### Which of the crystals of space group Aem2 has the required lattice parameter b

The problem is to find which of 10 crystals of space group Aem2 has a lattice parameter b of 7.7130 Å, within 0.0500 Å. The lattice parameter b is calculated with HSE06 in VASP, for one candidate at a time.

We have at our disposal the mean atomic mass of each candidate, listed in the table below.

| candidate | mean atomic mass (u) |
|---|---|
| ZnCu2GeS4 | 49.17 |
| MgGa2SiAs4 | 61.44 |
| MgAg2SnTe4 | 108.64 |
| ZnBeGeSnP4 | 48.70 |
| Mg2AlAgS4 | 38.96 |
| Zn2AlCuTe4 | 91.46 |
| CdCu2SiTe4 | 97.25 |
| CdCu2GeS4 | 55.05 |
| Cu2HgSnTe4 | 119.60 |
| Zn2GaAgS4 | 54.57 |

Among crystals of space group Aem2, a higher mean atomic mass has mostly gone together with a larger lattice parameter b in earlier results. We use this tendency to choose among the candidates. The search starts at ZnCu2GeS4, whose calculated lattice parameter b is 7.5718 Å. This is too low, so a crystal with a higher mean atomic mass is taken next: CdCu2GeS4, with a mean atomic mass of 55.05 u. It gives 7.6962 Å. The calculation for CdCu2GeS4 gives 7.6962 Å, within the tolerance of the target, and the search is complete after two runs.